For PtSn2Se4S2 (single layer), the question is which biaxial strain in its plane gives a film height of 3.203 Å, with a tolerance of 0.005 Å. The runs use PBE in CP2K. Calculations are available only at 0, +0.8, +1.6 and +3.2 %.

The first run, at 0 %, gives 3.246 Å.

At the first setting, which lies at the edge of the range, the value was too high. The search continues on the only side left, with +1.6 %, and the result is 3.200 Å.

This meets the target of 3.203 Å within the tolerance, which ends the search.

To hit exactly 3.203 Å, interpolation between the runs suggests a setting of about +1.496 %.